Target formation energy among crystals that contain carbon

Which of 14 crystals that contain carbon has a formation energy of 0.628 eV/atom, within 0.050 eV/atom? The formation energy is calculated with r2SCAN in GPAW 26.7.0, one candidate at a time.

From earlier calculations, the candidates have the following volumes per atom.

\begin{tabular}{lrr}
\hline
candidate & structure & volume per atom (Å³) \\
\hline
GePb4C & P3m1 & 27.313 \\
Y2MgC2 & P-6m2 & 18.342 \\
Ru2Mo2CN3 & P3m1 & 10.392 \\
HfMoC2 & P-4m2 & 14.122 \\
Ca3Hf3Pb2C2 & P-4m2 & 21.083 \\
TaNb3C4 & Pm-3m & 11.188 \\
NbWSiC & R3m & 13.617 \\
SrAg4CS & P-6m2 & 21.113 \\
Ti4Nb2CN & P-3m1 & 14.157 \\
AlMo4C3 & P6\_3/mmc & 12.077 \\
ZrSiSnC & Pmm2 & 18.553 \\
SiSn2C & P-4m2 & 21.243 \\
Hf4Al3C6 & P6\_3/mmc & 12.030 \\
ZrTaC2 & P4/mmm & 11.970 \\
\hline
\end{tabular}

Guide: for crystals that contain carbon, earlier results show a higher formation energy mostly where the volume per atom is larger.

Start with HfMoC2: -0.082 eV/atom. Below the target, so a larger volume per atom is needed: SrAg4CS, at 21.113 Å³, gives 0.445 eV/atom. The result is too low. SiSn2C, with the larger volume per atom of 21.243 Å³, follows and gives 0.651 eV/atom. The result meets 0.628 eV/atom within the tolerance, and this crystal is the one looked for.